**Matching the mean nearest-neighbour distance of WMo (R3) to a target through the biaxial strain in the (10-10) plane**

Question: which biaxial strain in the (10-10) plane gives WMo (R3) a mean nearest-neighbour distance of 2.6213 Å, to within 0.0020 Å? Runs with LAMMPS 22 Jul 2025 at the EAM level settle it. Runs are available only at -3.6, -2.4, -1.2 and 0 %.

Starting at -2.4 %, we obtain 2.5887 Å. The value so far is too low. Since stretching a crystal usually moves its atoms apart, the next setting is -1.2 %, which gives 2.6056 Å. A straight line through the last two runs reaches the target near -0.1 %. The nearest available setting, 0 %, gives 2.6220 Å. The target, 2.6213 Å, is met within tolerance, and the search ends.

Every run, listed in the order it was made:

<table>
<tr><th>strain (%)</th><th>mean nearest-neighbour distance (Å)</th></tr>
<tr><td>-2.4</td><td>2.5887</td></tr>
<tr><td>-1.2</td><td>2.6056</td></tr>
<tr><td>0</td><td>2.6220</td></tr>
</table>